### Finding the share of Ag replaced by Cu at which ZrTiAg (P4/nmm) reaches a wanted longitudinal speed of sound

We look for the share of Ag replaced by Cu at which ZrTiAg (P4/nmm) has a longitudinal speed of sound of 4.921 km/s (to within 0.010 km/s), using PBEsol in the unnamed code. Runs can be performed at 0, 25, 50, 75 and 100 %, but not at any intermediate setting.

Our first run is at 100 % and gives 5.157 km/s. Starting from an extreme setting, the first result came out too high. This leaves the settings on one side only, and the next run, with 50 %, yields 5.027 km/s. The last two runs suggest, on a straight line, a setting of about 9 %. We use 0 % and get 4.891 km/s. With the target between the values at 0 % and 50 %, we run at 25 % and get 4.944 km/s. Between the neighbouring settings 0 % and 25 % the result passes through 4.921 km/s, yet neither run falls within the tolerance. Of the two, 25 % is closer, giving 4.944 km/s. Interpolating linearly, we expect the target at roughly 14 %.

The table below lists all runs described above, in the order in which they were made.

```
share replaced (%)  longitudinal speed of sound (km/s)
100                                              5.157
50                                               5.027
0                                                4.891
25                                               4.944
```